The aim is to find the pressure at which the density of Nb (bcc) reaches 8.6 g/cm³, within 0.1 g/cm³. This is determined by calculations with SevenNet-0 in SevenNet 0.13.0. Runs can be performed at 0, 5, 10 and 15 GPa, and at no other setting.

Run 1 is made at 0 GPa and gives 8.4 g/cm³. It is known that pressure raises the density. As the value was too low, the search moved to 5 GPa, and the result was 8.7 g/cm³. This meets the target within the tolerance. In total, two runs were needed.